Among 10 crystals that contain aluminium, which has an elastic constant C11 of 162 GPa, within 8 GPa? We calculate the elastic constant C11 for one candidate after another with SevenNet-0 in SevenNet.

From earlier calculations, the candidates have the following formation energy:

| candidate | formation energy (eV/atom) |
|---|---|
| Al4Ni3Cu (P4/mmm) | −0.5705 |
| ScAl4GaN6 (P3m1) | −1.2957 |
| YAlO3 (R32) | −3.1251 |
| MnAl3 (Cu3Au type) | −0.1996 |
| Al4Ni3Ag (R-3m) | −0.2918 |
| MnAl4CoNi4 (P4mm) | −0.5384 |
| AlCu (R-3m) | −0.1486 |
| AlGaCdS4 (I-4) | −0.8394 |
| LuSc2AlO6 (P-6m2) | −3.3451 |
| TaAlCo2 (P4/mmm) | −0.4120 |

Among crystals that contain aluminium, a higher formation energy mostly goes with a lower elastic constant C11, according to earlier results. The search uses this rule. A first calculation, for AlCu, yields an elastic constant C11 of 124 GPa. The result falls short of the target. We therefore choose MnAl4CoNi4, whose formation energy is lower (−0.5384 eV/atom), and obtain 166 GPa. The condition is satisfied, and the search is complete after two runs.